The question is which of 15 crystals that contain aluminium has a formation energy of -0.491 eV/atom, within 0.040 eV/atom. The formation energy is calculated with MACE-MPA-0 in MACE, one candidate at a time. Values of the volume per atom from earlier calculations are available for all candidates and are given in the table.

| candidate | structure | volume per atom (Å³) |
|---|---|---|
| ScAl4Ga3N8 | Cm | 11.5 |
| LiAlPI | P6_3mc | 26.9 |
| AlB2N3 | P3m1 | 7.4 |
| AlIn3As4 | Pm | 28.0 |
| Ti2AlAs | Imm2 | 16.5 |
| Nb2AlCo | F-43m | 15.4 |
| AlGaIn3Sb5 | Cm | 33.4 |
| LaScAl2O6 | P-3m1 | 12.0 |
| TiAlAg | I4mm | 16.4 |
| KAlH4 | I-4m2 | 15.7 |
| Al3Ru | R-3m | 15.3 |
| Al3In3P4N2 | P3m1 | 19.8 |
| Al3Pt4Ir | P3m1 | 14.9 |
| Al5Rh | R-3c | 14.9 |
| Ti2Ta2AlRu5 | Amm2 | 14.9 |

Earlier results for crystals that contain aluminium show that those with a larger volume per atom mostly have a higher formation energy, and this trend guided the choice.

For LiAlPI, the first crystal calculated, the formation energy is -0.222 eV/atom. Since the value exceeds the target, the next candidate is Al3In3P4N2, whose volume per atom is smaller at 19.8 Å³. Its result is -0.310 eV/atom. As the value is above the target, Ti2AlAs is chosen next for its smaller volume per atom of 16.5 Å³, and it gives -0.502 eV/atom. Its result meets the target of -0.491 eV/atom within the tolerance, which identifies it as the crystal sought.